Determination of the pressure giving a set lattice parameter a for ZnTe (wurtzite)

Task: find the pressure at which ZnTe (wurtzite) has a lattice parameter a of 4.1974 Å (tolerance 0.0070 Å). Method: LDA, in GPAW 26.7.0. The admissible settings are 0, 1.5, 3 and 4.5 GPa, and no others.

First run, at 3 GPa: 4.1423 Å. Result so far: too low. Known relation: pressure usually shortens the lattice parameters. Next setting accordingly: 0 GPa. Value: 4.2108 Å.

The results at 0 GPa and 3 GPa lie on either side of the target. At 1.5 GPa, between the two: 4.1747 Å. Between 0 GPa and 1.5 GPa there is no further setting, and the target of 4.1974 Å lies between their results. Neither result is within the tolerance. The best available is 0 GPa, which gives 4.2108 Å. Interpolating linearly gives an estimate of about 0.6 GPa for the target.

Summary of runs in the sequence carried out:

| pressure (GPa) | a (Å) |
|---|---|
| 3 | 4.1423 |
| 0 | 4.2108 |
| 1.5 | 4.1747 |